Calculations with PET-OMat-S in UPET 0.3.1 are made for one candidate after another, to find which of 11 crystals that contain arsenic has a minimum optical phonon frequency of 58 cm⁻¹ within 2 cm⁻¹. The bulk modulus of every candidate is known from previous calculations and is tabulated as follows.

```
candidate    structure  bulk modulus (GPa)
GaIn2AsP2           Cm               57.49
Ga5AsP3N          Imm2               81.96
Hg2As3I           C2/c               29.79
Al4InAs2P3          Cm               71.04
SrRhAs        P6_3/mmc               66.98
Al4SbAs2P          R3m               63.13
TaAsP             C2/m              129.37
K3Na3Cu6As4         Cm               24.37
AlIn2AsN2           Pm               85.45
RbSr3AsSe2      P4/mmm               27.94
Mg2AsBr            R3m               21.28
```

Among crystals that contain arsenic, a higher bulk modulus has in earlier results mostly gone with a higher minimum optical phonon frequency. The search makes use of this.

The search begins with Hg2As3I. Its minimum optical phonon frequency is calculated as 25 cm⁻¹. As the value is below the target, SrRhAs is tried next, having a higher bulk modulus (66.98 GPa). It yields 58 cm⁻¹. The crystal therefore meets the requirement, and the search stops after two runs.